Which of 12 crystals of space group Pmm2 has a transverse speed of sound of 3.25 km/s, within 0.09 km/s? The transverse speed of sound is calculated with PBEsol in VASP, one candidate at a time. Earlier calculations provide the volume per atom of every candidate, listed below.

| candidate | volume per atom (Å³) |
|---|---|
| Ta2WMoN4 | 10.33 |
| Al4SbAs2P | 23.73 |
| AlGa5As4P2 | 21.82 |
| Cd4TeSe3 | 29.64 |
| AlGa2InSb4 | 30.18 |
| CuRu3 | 12.97 |
| YCuTeO | 20.34 |
| HfTi2MoN4 | 9.92 |
| CuAg5Sn2 | 17.49 |
| Zn4TeSe3 | 23.73 |
| Hg4TeSe3 | 30.35 |
| YScIn2N4 | 12.67 |

Among crystals of space group Pmm2, those with a larger volume per atom have mostly had a lower transverse speed of sound in earlier results, and the choice of candidates follows this.

The first candidate is Ta2WMoN4, with a transverse speed of sound of 3.67 km/s. Since the value is too high, the search moves to a larger volume per atom: CuRu3 (12.97 Å³), giving 3.19 km/s. The value falls inside the tolerance, so the search stops with this crystal.